Using VASP 6.6.1 with HSEsol, we screen 14 crystals of four elements one by one for a band gap of 1.6 eV within 0.1 eV. Structures were relaxed beforehand with PBEsol.

For guidance, the mean atomic mass of each candidate is listed:

```
candidate           mean atomic mass (u)
Y4Sc3InN8 (P2/m)                    44.8
KNaNb2O6 (R3)                       34.4
CsKPdF6 (F-43m)                     43.6
Al6SeC3S2 (P31m)                    28.4
CsSc2AsC (P4mm)                     62.0
SiGeSn2O8 (Pmmm)                    38.8
BaSrTi2O6 (P4/mmm)                  41.7
AuAsPI (Pmm2)                      107.4
ZrBN2Cl (I-4m2)                     33.1
AlCu3Rh2O6 (C2/m)                   43.3
Ge5Te2Se2S (Cm)                     80.8
Cd6TeSeS4 (P3m1)                    84.1
AlGa3InAs5 (C2)                     72.6
In2Ag2GeS6 (Cc)                     64.6
```

Among crystals of four elements, a higher mean atomic mass has mostly gone with a smaller band gap in earlier results, and this guides the search.

1. The calculation begins with Ge5Te2Se2S and yields 0.5 eV.
2. To raise the result, the next candidate has a lower mean atomic mass: CsSc2AsC at 62.0 u, yielding 1.6 eV.

This crystal is the one sought, and the search ends.